Using VASP 6.6.1 with PBEsol, the maximum zone-centre phonon frequency without LO shift is calculated for one candidate at a time, to find which of 10 crystals that contain tin has a value of 297.74 cm⁻¹, within 20.00 cm⁻¹. Earlier calculations give the volume per atom for every candidate, as shown in the following table.

| candidate | structure | volume per atom (Å³) |
|---|---|---|
| CdSnSbP | R3m | 29.9 |
| HfSnS4 | P2_1 | 21.2 |
| ZnIn2SnO6 | R3 | 12.1 |
| Al7Sn | P4/mmm | 17.6 |
| MgAgSn | half-Heusler | 22.3 |
| NbCoSn | half-Heusler | 17.0 |
| Ta2GeSn | P3m1 | 22.0 |
| SnPbTe2 | P4/nmm | 32.3 |
| InCuSn2 | P4/mmm | 22.2 |
| CaHfSnPbO6 | F-43m | 13.4 |

Among crystals that contain tin, the maximum zone-centre phonon frequency without LO shift has mostly been found to decrease as the volume per atom becomes larger in earlier results, so this helped decide which candidate to try next.

The first calculation is for InCuSn2 and gives 136.09 cm⁻¹. The value is too low. The next choice is therefore Al7Sn, which has a smaller volume per atom of 17.6 Å³, and its result is 309.28 cm⁻¹. The search is complete: Al7Sn gives 309.28 cm⁻¹, after two runs in total.